Screening crystals with the Heusler structure to match a target lattice parameter a

In this example we had 12 crystals with the Heusler structure and wanted to find one with a lattice parameter a of 7.627 Å, within 0.070 Å. We calculated the lattice parameter a with PET-OMat-S in UPET, one candidate at a time.

The mean atomic mass of each candidate was known beforehand and is listed below.

```
candidate  mean atomic mass (u)
TiNi2Ag                   68.28
LiSnPb2                  135.01
CdNi2Ru                   82.72
FeNi2Sb                   73.75
VNi2Sn                    71.76
MgZn2Ag                   65.73
MnAlPd2                   73.69
MgInPd2                   87.99
AlFe2Mo                   58.66
MgIr2Si                  109.21
Sr2LaIn                  107.24
LiNi2Sn                   60.76
```

Among crystals with the Heusler structure, a higher mean atomic mass had mostly gone together with a larger lattice parameter a in earlier results. This pattern helped us decide which candidate to try.

The first candidate was CdNi2Ru, and its lattice parameter a came out as 6.052 Å. We were below the target. Following the rule of thumb, we tried MgIr2Si, whose mean atomic mass of 109.21 u is higher. The result was 6.030 Å. The result for MgIr2Si moved away from the target, against the rule of thumb. So the mean atomic mass was not all that mattered. We continued the search. We were below the target. Following the rule of thumb, we tried LiSnPb2, whose mean atomic mass of 135.01 u is higher. The result was 7.620 Å. The value lay within the tolerance, so this crystal was the one, and the search was complete after three runs.